This search determines the pressure that brings the density of W6Mo (C2/m) to 18.014 g/cm³, within 0.030 g/cm³. Calculations use r2SCAN and are performed in VASP. Runs are available only at the following settings: 0, 3, 6 and 12 GPa.

The first run is made at 0 GPa and gives 17.846 g/cm³.

As pressure raises the density, a value that is too low indicates on which side to continue. The next run uses 6 GPa and yields 18.178 g/cm³.

A straight line through the last two runs reaches the target at about 3.0 GPa. The nearest available setting is 3 GPa, which gives 18.015 g/cm³.

The result agrees with the target of 18.014 g/cm³ within the tolerance. The search is complete after three runs.